Our task is to find, among 8 films that contain iron, a crystal whose net spin moment per atom is 1.772 μB, within 0.070 μB. Each candidate is calculated in turn with r2SCAN, using the unnamed code. The crystal structures used here had been relaxed beforehand with PBE.

The density of states near the Fermi level of each candidate is known from earlier calculations and is listed below.

| candidate | crystal structure | film | DOS within 0.2 eV of the Fermi level (states/eV per atom) |
|---|---|---|---|
| MnFe3(010) | Cmmm | 4.0 Å | 1.33 |
| FeCo5Ru(100) | – | 8 Å, Ru at the surface | 0.79 |
| FeB(010) | Pnma | 7.4 Å | 0.51 |
| FeNi(101) | P4/mmm | 16.5 Å | 0.69 |
| MnFe2Co(010) | Imm2 | 8.1 Å | 0.80 |
| Fe5Co(010) | Cmmm | 8.0 Å | 0.73 |
| ScTaFeCo(110) | P4mm | 8.7 Å | 0.66 |
| FeCo3B2(110) | Fmm2 | 7.3 Å | 0.53 |

A useful guide comes from earlier results for films that contain iron. Those with a higher density of states near the Fermi level mostly have a larger net spin moment per atom, so we pick candidates with this in mind.

Our first candidate, Fe5Co(010), has a net spin moment per atom of 2.605 μB. This is too high, so we turn to a crystal with a lower density of states near the Fermi level: FeB(010), whose density of states near the Fermi level is 0.51 states/eV per atom. It gives 0.977 μB. By a straight-line estimate, we want a density of states near the Fermi level of about 0.62 states/eV per atom. The remaining candidate closest to this is ScTaFeCo(110), at 0.66 states/eV per atom, and it gives 0.330 μB. The result for ScTaFeCo(110) moved away from the target, against the rule of thumb, so the density of states near the Fermi level is not all that counts. We continue the search. Since we are below the target, we choose a crystal with a higher density of states near the Fermi level. FeNi(101), at 0.69 states/eV per atom, gives 1.796 μB. That is close enough to the target of 1.772 μB, so this crystal is our answer.